A value of the biaxial strain in the (10-10) plane is looked for at which the band gap of HfZn2SnO6 (R3) lies within 0.010 eV of 3.050 eV. The calculations are done in the unnamed code with r2SCAN. A different method, PBE, had been used to relax the crystal structures before these calculations were made. Calculations can be run only at the following settings: -1.6, -0.8, 0, +0.8 and +1.6 %.

A value of 3.113 eV is found in the first run, which is made at 0 %. So far the value is too high. One run is not enough to show which way to go, so the calculation is repeated at -1.6 %, giving 3.193 eV. The next setting is found with a straight line through the last two runs, which meets the target at about +1.26 %. At +1.6 %, the nearest setting available, a value of 2.998 eV is obtained. A straight line through the last two runs reaches the target at about +0.75 %. The nearest setting available is +0.8 %, where 3.055 eV is obtained. This is within the tolerance, so the search is complete.